For Ta2Nb2V3N7 (C2/m) I look for the biaxial strain in the (001) plane that brings the mean nearest-neighbour distance to 2.0852 Å, give or take 0.0020 Å, using PET-OMAD-S in UPET 0.3.1. I can only run the calculations at -1.2, 0, +1.2 and +2.4 %.

The first setting I try is +1.2 %. Result: 2.0786 Å. The last result is too low, and stretching a crystal usually moves its atoms apart. I therefore chose +2.4 % as the next setting. Result: 2.0840 Å. That is inside the tolerance, and I need no further runs.